The task: find one of 10 crystals of space group Cmmm whose longitudinal speed of sound is 6.3 km/s, within 0.1 km/s. We calculate candidates one by one with PET-OMat-S in UPET. Earlier work gives us the mean nearest-neighbour distance for all candidates. The table collects them.

| candidate | mean nearest-neighbour distance (Å) |
|---|---|
| Hf3CN2 | 2.2793 |
| Zr2ZnInNi | 2.6428 |
| RuSiS4 | 2.3111 |
| Ir3RuO8 | 1.9705 |
| Ni3Ag2Ru5 | 2.5693 |
| YNiPt4 | 2.6526 |
| MnNi2Pd2Pt3 | 2.7008 |
| Mg3FeB8 | 1.9567 |
| Ca2NiH4 | 1.8475 |
| Al3Fe4Ni | 2.4579 |

Earlier data on crystals of space group Cmmm show a trend. Those with a larger mean nearest-neighbour distance mostly have a lower longitudinal speed of sound. We let this trend guide the search. First we calculate Hf3CN2. We get 5.9 km/s. The result lies below the target. The next candidate needs a smaller mean nearest-neighbour distance. We take Ir3RuO8 (1.9705 Å) and get 6.3 km/s. So this crystal is the one we want. The search ends.